Matching a target longitudinal speed of sound within a set of crystals of space group I4mm

The task is to identify which of 13 crystals of space group I4mm has a longitudinal speed of sound of 3.977 km/s, within 0.100 km/s. The longitudinal speed of sound is calculated with PBE in VASP 6.6.1, one candidate at a time. The candidates and their mean nearest-neighbour distance, as known from earlier calculations, are given in the table below.

| candidate | mean nearest-neighbour distance (Å) |
|---|---|
| HfTaNbC3 | 2.2433 |
| ScAlGaN3 | 2.0429 |
| La4BiSb | 3.3465 |
| WSiGe | 2.6486 |
| BaSr3Cl4F4 | 2.7395 |
| Ba3SrCl4F4 | 2.7900 |
| Al3NiRu | 2.5332 |
| Ta2W2Mo | 2.7710 |
| AlWBi | 2.8041 |
| YSc2In2N5 | 2.2810 |
| SrZnSi3 | 2.6681 |
| SrTi2PbO6 | 2.0279 |
| YScInN3 | 2.2790 |

The choice of candidates is guided by earlier results for crystals of space group I4mm, in which a larger mean nearest-neighbour distance mostly accompanies a lower longitudinal speed of sound. The first calculation, for Al3NiRu, gives 6.745 km/s. The value is above the target. A larger mean nearest-neighbour distance is therefore sought, and La4BiSb (3.3465 Å) is calculated next, giving 3.435 km/s. The value is below the target. A smaller mean nearest-neighbour distance is therefore sought, and Ba3SrCl4F4 (2.7900 Å) is calculated next, giving 3.926 km/s. It is thus the crystal that was sought, and the search ends here.